Using TPSS in VASP, candidates from 9 crystals that contain oxygen are calculated in turn to find a density of 7.45 g/cm³, within 0.20 g/cm³. Each candidate is listed with its mean atomic mass, which is already known.

```
candidate  structure  mean atomic mass (u)
MgSiO3           R3c                  20.1
Ta2O5           Cmmm                  63.1
SnO2            Pbca                  50.2
BaTiO3           R3m                  46.6
AlGa3O6           R3                  33.2
SnSiO4          Imm2                  35.1
CuScO2          R-3m                  35.1
SiO2          C222_1                  20.0
SrHfO3          R-3c                  62.8
```

For crystals that contain oxygen, earlier calculations found a higher density mostly where the mean atomic mass is higher. The next candidate is picked on that basis.

BaTiO3 is calculated first and gives 6.02 g/cm³. Since the value is too low, SrHfO3 is tried next for its higher mean atomic mass of 62.8 u. It gives 7.57 g/cm³. Close enough to 7.45 g/cm³, so this crystal is the one looked for.